**Tuning the density of SnS2 (CdI2 type) by pressure**

The target is a density of 4.503 g/cm³ for SnS2 (CdI2 type), with an accepted deviation of 0.010 g/cm³. The required pressure is found from a series of PBE+D3 calculations in CP2K. Only the settings 0, 0.5, 1 and 1.5 GPa are available for runs.

Starting at 0 GPa, the first result is 4.360 g/cm³. The next setting is 0.5 GPa, since the value so far is too low and pressure raises the density. The run with 0.5 GPa returns 4.437 g/cm³. From a linear estimate based on the last two results, the target is expected near 0.93 GPa. The closest setting that can be used is 1 GPa, where 4.506 g/cm³ is obtained. The search therefore ends, the target of 4.503 g/cm³ having been reached within the tolerance after three runs.